# Searching among crystals of space group Cmmm for a prescribed bulk modulus

To identify which of 9 crystals of space group Cmmm reaches a bulk modulus of 92.5 GPa within 5.0 GPa, the bulk modulus is calculated candidate by candidate with MACE-MPA-0 as implemented in MACE.

For each candidate, the volume per atom obtained in earlier calculations is given in the table below.

<table>
<tr><th>candidate</th><th>volume per atom (Å³)</th></tr>
<tr><td>TiNbPd14</td><td>15.43</td></tr>
<tr><td>Co3Ru</td><td>11.81</td></tr>
<tr><td>TiNbIr2O8</td><td>11.43</td></tr>
<tr><td>YWO4</td><td>13.64</td></tr>
<tr><td>Al6NiPt2Ru3</td><td>13.63</td></tr>
<tr><td>TiTaSi2</td><td>15.14</td></tr>
<tr><td>Ta2NbRuO8</td><td>11.83</td></tr>
<tr><td>GeTeO4</td><td>12.26</td></tr>
<tr><td>Na7InO4</td><td>18.19</td></tr>
</table>

Among crystals of space group Cmmm, a larger volume per atom has been found in earlier results to go mostly with a lower bulk modulus, and the selection was guided accordingly.

For Co3Ru, the first crystal calculated, the bulk modulus comes out as 211.8 GPa.

This result is too high, so a crystal with a larger volume per atom is taken next: TiNbPd14, with a volume per atom of 15.43 Å³. It gives 172.7 GPa.

The value is too high, and Na7InO4, having a larger volume per atom of 18.19 Å³, is therefore examined. It gives 38.0 GPa.

No further crystal was identified. From the results obtained so far and the rule used to guide the search, the desired crystal is expected to have a volume per atom between 15.43 Å³ and 18.19 Å³, yet none of the remaining candidates falls in this interval. The closest value was found for Na7InO4, at 38.0 GPa.